**Which of the crystals of four elements has the formation energy we are after?**

Which of 8 crystals of four elements has a formation energy of -0.7998 eV/atom, within 0.0300 eV/atom? We calculate the formation energy with r2SCAN in VASP 6.6.1, one candidate at a time.

For each candidate, the volume per atom is known from earlier calculations, as shown in the table.

```
candidate              volume per atom (Å³)
Ga2In2SbAs3 (R3m)                     27.20
ZnCd3SeS3 (Pm)                        24.72
Rb2TaNbO6 (Fm-3m)                     13.19
HfTiSn2S8 (C2/m)                      22.67
ZnCd2HgTe4 (Pm)                       33.58
ZnSnSbAs (I2_12_12_1)                 28.37
Zn4PbSe2S3 (I4mm)                     20.68
Al3NiRhIr (P4mm)                      12.81
```

Earlier results tell us something useful here: among crystals of four elements, the formation energy is mostly higher when the volume per atom is larger. The choice of candidates follows this trend.

For Ga2In2SbAs3, our first candidate, the calculation gives -0.3082 eV/atom. Too high. Next is HfTiSn2S8, whose volume per atom is smaller, at 22.67 Å³. Its result is -1.0242 eV/atom. The last two results, joined by a straight line, point to a volume per atom of about 24.09 Å³. Among those left, ZnCd3SeS3 is closest at 24.72 Å³. It gives -0.8169 eV/atom. This lies within the tolerance of the target, so we have found our crystal.